## Finding the biaxial strain in the (0001) plane at which Pb2SeS (R-3m) has the desired density

The aim is to find the biaxial strain in the (0001) plane at which the density of Pb2SeS (R-3m) comes to 7.604 g/cm³, within 0.020 g/cm³. Calculations with PET-MAD-S 1.6 in UPET 0.3.1 are used for this. Calculations are possible at 0, +1.5, +3 and +4.5 % and at no other settings.

The search begins at 0 %, with a result of 7.755 g/cm³.

As stretching a crystal usually lowers its density, and the present result is too high, the setting +3 % lies on the appropriate side. Its run gives 7.567 g/cm³.

The target is bracketed by 0 % and +3 %. A run at +1.5 %, which lies between them, gives 7.662 g/cm³.

Neither +1.5 % nor +3 % gives a result within the tolerance, although the target of 7.604 g/cm³ lies between them and no setting exists between the two. Of these, +3 % is closer, with 7.567 g/cm³. By a straight line between the two results, the target would be reached at about +2.4 %.